The volume per atom of AgInTe2 (chalcopyrite) is to be brought to 31.89 Å³, within 0.10 Å³, by adjusting the pressure. All runs use LDA in the unnamed plane-wave code. The runs were restricted to 0, 0.9, 2.1 and 4.5 GPa, and no other settings can be evaluated.

The search begins at 0.9 GPa, which gives 31.33 Å³.

At this stage the result is too low. It is known that pressure lowers the volume per atom. The search therefore moves to 0 GPa, where the value is 31.88 Å³.

The value is sufficiently close to the target of 31.89 Å³, and the search is complete after two runs.